Which of 8 crystals of space group Pm-3m has an effective electron mass of 0.660 mₑ within 0.007 mₑ? The effective electron mass is calculated with PBEsol in ABINIT, one candidate at a time.

From earlier calculations, the candidates have the following minimum direct gaps.

```
candidate,minimum direct gap (eV)
Mg3AsH3,2.151
Ca3PH3,2.704
Na3AuO,1.000
Ca3AsCl3,1.668
Ca3BiCl3,1.653
Mg3PH3,2.451
Ca3PCl3,1.655
Mg3SbH3,1.556
```

Previous results for crystals of space group Pm-3m link a larger minimum direct gap mostly to a larger effective electron mass, and the choice is based on this.

First, Na3AuO is calculated, giving 0.236 mₑ. This is too low, so a crystal with a larger minimum direct gap follows: Mg3PH3 (2.451 eV), which gives 0.281 mₑ. A larger minimum direct gap should raise the result, so Ca3PH3 (2.704 eV) is calculated next, giving 0.662 mₑ. This result is within tolerance of the target, so this is the crystal sought.